### Locating a crystal with a given minimum direct gap among crystals of space group P4mm

Here, 10 crystals of space group P4mm are candidates. One of them should have a minimum direct gap of 1.906 eV, within 0.050 eV. The candidates are calculated one by one with LDA, using GPAW 26.7.0. A separate method, r2SCAN+D3(BJ), was used earlier to relax the structures. The mean atomic mass of each candidate is available beforehand. It is shown here.

```
candidate  mean atomic mass (u)
ZnSnO2                    54.02
CdSnO2                    65.78
MgHfO3                    50.16
MgSn5O6                   59.49
MgSnO3                    38.20
MgSnO2                    43.75
MgTiO3                    24.03
MgGeO3                    28.99
MgSn3O4                   55.55
MgZrO3                    32.71
```

Among crystals of space group P4mm, a higher mean atomic mass has mostly been found together with a smaller minimum direct gap. The choice of candidates is guided by this. For CdSnO2, taken first, a minimum direct gap of 0.913 eV is found. This is too low. So a crystal with a lower mean atomic mass is taken next: MgSnO2, with 43.75 u. It gives 1.907 eV. The target of 1.906 eV is met by this crystal. The search stops here.